**Target degree of spin polarisation near the Fermi level in crystals of space group P4/mmm that contain palladium**

The task is to find, among 11 crystals of space group P4/mmm that contain palladium, one with a degree of spin polarisation near the Fermi level of 74 %, within 1 %. Candidates are calculated one by one with PBEsol in the unnamed plane-wave code. The table lists the mean nearest-neighbour distance of each candidate from earlier calculations.

\begin{tabular}{lr}
\hline
candidate & mean nearest-neighbour distance (Å) \\
\hline
Fe4CoPd5 & 2.6379 \\
Ni6PdPt & 2.5407 \\
Mn2NiPd & 2.5413 \\
Ni5Pd2Pt & 2.5421 \\
Fe5Pd4Pt & 2.6474 \\
FePd & 2.6447 \\
Mn4Co3Pd & 2.4741 \\
Fe2PdRu & 2.5470 \\
Fe5Co4Pd & 2.4409 \\
FePdPt2 & 2.7185 \\
CoNi6Pd & 2.4503 \\
\hline
\end{tabular}

Earlier results for crystals of space group P4/mmm that contain palladium show that a larger mean nearest-neighbour distance mostly goes with a lower degree of spin polarisation near the Fermi level. This guides the choice among these candidates.

The search begins with Mn4Co3Pd. The result is 70 %.

Too low. Next comes CoNi6Pd, whose mean nearest-neighbour distance is smaller at 2.4503 Å. Its result is 74 %.

This crystal meets the target. No further candidates are needed.